# Finding the pressure at which NiCu (WC type) has the volume per atom we want

Here is the question. At which pressure does the volume per atom of NiCu (WC type) reach 11.320 Å³, within 0.030 Å³? We answer it with EAM calculations in LAMMPS 22 Jul 2025. There are runs at 0, 2.5, 5 and 7.5 GPa. Those are the only settings we can use.

The first run is at 0 GPa. It gives 11.525 Å³.

Right now we are too high. From physics, pressure lowers the volume per atom. So the next run should use 5 GPa. That run gives 11.120 Å³.

Draw a straight line through the last two runs. It hits the target at about 2.5 GPa. The nearest setting we can use is 2.5 GPa, and it gives 11.301 Å³.

This meets the target 11.320 Å³ within the tolerance. No more runs are needed.